Among 15 point defects in crystals that contain germanium, one is wanted with a maximum gap near the Fermi level of 2.0 eV, give or take 0.1 eV. The maximum gap near the Fermi level comes from PBEsol calculations in GPAW, run for one candidate at a time.

For each candidate, the distance to the site's neighbours is known from earlier calculations:

```
candidate   crystal structure                             defect  mean distance to neighbours (Å)
GeBiSbTe4                   –  Si-doped, sheet, cell of 28 atoms                             2.90
Si2GeSnO8                Immm                             25% Al                             1.90
Zr3GeO8                 I-42m          Y-doped, cell of 24 atoms                             2.30
Si2GeN4                P2_1/m         Sb-doped, cell of 28 atoms                             2.02
CsGeBr3                   R3m         Ag-doped, cell of 35 atoms                             2.77
Si3Ge                   P-4m2         As-doped, cell of 32 atoms                             2.43
ZrHfGe2O8                 I-4          F-doped, cell of 24 atoms                             2.08
Si3Ge2                    R3m          B-doped, cell of 30 atoms                             2.08
Si5Ge2SnC4                 R3         As-doped, cell of 24 atoms                             2.35
Si5Ge                      Cm                             25% Sb                             2.58
TiGeN2O                    Cm                            8.33% C                             2.05
SiGe5C6                  P31m          N-doped, cell of 36 atoms                             2.00
Be2SiGeAs4                I-4         Te-doped, cell of 32 atoms                             2.53
Si2Ge3Sn                 Imm2         Sb-doped, cell of 30 atoms                             2.67
SiGeN2O                    Cm                            8.33% S                             2.23
```

The choice here is guided by earlier results for point defects in crystals that contain germanium, where a larger distance to the site's neighbours has mostly come with a smaller maximum gap near the Fermi level. The first crystal calculated is TiGeN2O with 8.33% C. Its maximum gap near the Fermi level is 1.4 eV. That is too low, so the next candidate has a smaller distance to the site's neighbours: N-doped SiGe5C6, with 2.00 Å. It gives 2.0 eV. That is close enough to 2.0 eV, which makes this the crystal the search was after.